### Data on Mn2CoIr (C2/m): lattice parameter c versus pressure

The search described below seeks the pressure at which Mn2CoIr (C2/m) has a lattice parameter c of 4.311 Å, within 0.002 Å, with every run done with PBEsol in GPAW 26.7.0. Runs are available at 0, 2.5, 5 and 7.5 GPa and at no other settings, which means the setting in question can only be one of these.

A first calculation at 0 GPa yields 4.324 Å. It is known that pressure usually shortens the lattice parameters. With the current value too high, this pointed the search toward 5 GPa, and the run there gave 4.301 Å.

A linear estimate from the last two results places the target near 2.8 GPa. The closest setting available is 2.5 GPa, where the value is 4.311 Å. That is close enough to 4.311 Å to fall within the tolerance, and no further runs were needed.